Films with (110) faces screened for a given electron affinity

This search went through 12 films with (110) faces to find one with an electron affinity of 1.2 eV, within 0.1 eV, with the electron affinity obtained for each candidate in turn from PBEsol calculations in Quantum ESPRESSO 7.5.

We started from the band gap of the candidates, which earlier calculations had already provided, as given below.

| candidate | crystal structure | film | band gap (eV) |
|---|---|---|---|
| NaAgCl2(110) | P4/mmm | 5.5 Å | 1.72 |
| ZnS(110) | zinc blende | 13.3 Å | 2.31 |
| Si3Sn(110) | C2/m | 7.7 Å, H-capped | 1.53 |
| CsF(110) | rock salt | 10.5 Å | 4.39 |
| AlGaO3(110) | C2/m | 8.7 Å | 2.66 |
| NaSi2N3(110) | Cmc2_1 | 9.5 Å | 3.11 |
| SiO2(110) | I-42d | 5.3 Å | 4.15 |
| Cs2SnCl6(110) | Fm-3m | 14.6 Å | 2.63 |
| GaN(110) | zinc blende | 9.5 Å | 1.62 |
| SnC(110) | zinc blende | 7.1 Å, H-capped | 2.10 |
| Cs2PtH6(110) | Fm-3m | 6.3 Å | 3.90 |
| Li4PC2N3(110) | Amm2 | 4.0 Å | 3.36 |

We used a trend seen in earlier results for films with (110) faces: a larger band gap mostly went with a smaller electron affinity.

NaSi2N3(110) was taken first, and its electron affinity came out at 1.4 eV. The result was above the target, and we moved to a larger band gap with Li4PC2N3(110) (3.36 eV), which gave 1.6 eV. Against expectation from the rule of thumb, the value for Li4PC2N3(110) moved away from the target, so other factors besides band gap played a part. The search was continued. Since the value was too high, the next candidate had a larger band gap. This was Cs2PtH6(110), with a band gap of 3.90 eV, and it gave 1.2 eV. This crystal met the requirement, and no further candidates were checked.